The strain along [111] under uniaxial stress is sought at which the transverse strain of LaAlO3 (cubic perovskite) comes to 0.300 %, to within 0.030 %. Runs use PBE with Quantum ESPRESSO 7.5. Calculations are available only at -1.6, -0.8, +0.8 and +1.6 %.

A first calculation at +1.6 % yields −0.293 %. So far the value is too low. It is known that a crystal that is stretched in one direction usually shrinks across it. Accordingly −0.8 % is tried next and yields 0.156 %.

A linear estimate through the last two points gives about −1.57 %, so the next run is at −1.6 %. It yields 0.317 %. This value is close enough to 0.300 %, so no further runs are needed. Total: three runs.